### Crystals that contain aluminium with a prescribed effective electron mass

Which of 10 crystals that contain aluminium has an effective electron mass of 0.314 mₑ, within 0.020 mₑ? Candidates are calculated one after another with r2SCAN+rVV10 in VASP. From earlier calculations, the band gap of every candidate is already known:

```
candidate      structure  band gap (eV)
AlIn2SbAs2          Imm2          0.429
LiAlI4             P-4m2          0.395
Al2Ga2Sb3P          Cmm2          0.466
Rb2Al2Sb2O7        P-3m1          3.847
LaAl2BiO6          P-3m1          2.537
LaScAl2O6         P4/mmm          2.381
Sc2AlN3             Immm          0.854
AlB2N3              C2/m          3.416
LaLuAl2O6         P4/mmm          3.715
AlSb         zinc blende          1.429
```

The choice is guided by earlier results for crystals that contain aluminium: those with a larger band gap mostly have a larger effective electron mass. For LaAl2BiO6, the first candidate, the calculation gives 0.476 mₑ. With the result too high, AlSb is chosen for its smaller band gap of 1.429 eV. It returns 0.305 mₑ. Here the crystal that was looked for is found, and no further candidates are needed.